### Finding the pressure that gives Ti2NbMo3N6 (P3m1) a chosen lattice parameter a

This example asks at which pressure the lattice parameter a of Ti2NbMo3N6 (P3m1) equals 2.975 Å, to within 0.001 Å. We answer it by calculations in the unnamed code with PBE. Calculations are available only at the following settings: 0, 2.5, 5 and 7.5 GPa.

The search begins at 0 GPa, where the result is 2.999 Å. The value so far is too high. Since pressure usually shortens the lattice parameters, the next setting should lie on the side this indicates, so we try 2.5 GPa. It gives 2.991 Å. A linear estimate from the last two runs puts the target at about 7.5 GPa. The nearest setting we can use is 7.5 GPa, and it gives 2.975 Å. The result lies within the tolerance, so no further runs are needed.